Tuning the strain normal to the plane of AuSn (NiAs type) by biaxial strain in the (0001) plane

For AuSn (NiAs type), the question was at which biaxial strain in the (0001) plane its strain normal to the plane would equal 2.0 %, to within 0.2 %. Runs with PBEsol in the unnamed plane-wave code were made to answer it. Only the settings -2.4, -1.2, +1.2 and +2.4 % were available for the runs.

A first run was made at +1.2 % and gave −0.7 %.

Because a crystal that is stretched in a plane usually gets thinner across it, and the value obtained so far was too low, the appropriate next setting was −2.4 %. It gave 2.1 %. The result lay within the tolerance of the target, so the search for 2.0 % was complete after two runs.